For AlSb (R-3m), which pressure gives a volume per atom of 21.87 Å³, within 0.09 Å³? We answer this with calculations in GPAW, using r2SCAN. Only the settings 0, 2, 4 and 6 GPa are available for calculation.

At 0 GPa, the starting point, the result is 22.54 Å³.

As things stand the result is too high. We know that pressure lowers the volume per atom, and this points towards 2 GPa. That setting gives 21.82 Å³.

The value lies inside the tolerance, so the search finishes with two runs.